### The volume per atom of WMoTe4 (C2/m) as a function of strain along [010] under uniaxial stress

Using rev-vdW-DF2 in VASP, we search for the strain along [010] under uniaxial stress that gives WMoTe4 (C2/m) a volume per atom of 25.496 Å³, within 0.040 Å³. Calculations were possible only at 0, +1.2, +2.4 and +3.6 %.

At 0 %, the first calculation gives 25.413 Å³.

The value so far is too low. Since stretching a crystal usually gives it more volume, the next setting should lie on the side that corrects this, so we try +2.4 %, which gives 25.756 Å³.

Since the results at 0 % and +2.4 % bracket the target, the next run is at +1.2 %, in between. The result is 25.590 Å³.

Between the neighbouring settings 0 % and +1.2 %, the result passes from one side of 25.496 Å³ to the other, yet neither value is within the tolerance. We therefore keep 0 %, which gives 25.413 Å³. A straight line through the two results suggests that the target would be met at about +0.6 %.